# Searching among crystals of space group Pm that contain oxygen for a given band gap

To find a band gap of 1.38 eV, within 0.05 eV, among 8 crystals of space group Pm that contain oxygen, we calculate the band gap of single candidates in turn, with r2SCAN+rVV10 in VASP. For each candidate, the table lists the volume per atom from earlier calculations.

```
candidate     volume per atom (Å³)
Sn4Te2Se3S2O                 25.52
Sn4Te2Se3SO2                 26.31
Sn4Te2Se3O3                  23.98
WMoO6                        12.25
Ge4TeSeSO                    22.55
Mg2ZnGe3O6                   12.93
Mg2ZnSn3O6                   15.44
Ge4TeSeO2                    20.58
```

Among crystals of space group Pm that contain oxygen, a larger volume per atom has mostly gone together with a smaller band gap in earlier results, and this guides our choice.

Our first candidate, Sn4Te2Se3O3, has a band gap of 0.00 eV. We fall short of the target, so the next candidate is Mg2ZnGe3O6, with a smaller volume per atom of 12.93 Å³. Its result is 1.37 eV. That is close enough to the target of 1.38 eV, so this crystal is our answer.